## Tuning the lattice parameter a of Co (fcc) through the share of Co replaced by Hf

We want to know the share of Co replaced by Hf for which the lattice parameter a of Co (fcc) comes to 3.6326 Å within 0.0060 Å. Calculations with r2SCAN, carried out in the unnamed plane-wave code, will tell us. For this task, the runs have been set up at 0, 3.7, 6.25 and 12.5 % and at no other settings.

A first run at 3.7 % gives a value of 3.5498 Å. That is below the target, but one point is not enough to know in which direction to move. A second run at 6.25 % gives 3.5740 Å. A straight line through the last two runs reaches the target at about 12.4 %. The nearest available setting is 12.5 %, and it gives 3.6336 Å. This meets the target of 3.6326 Å within the tolerance, and the search is complete.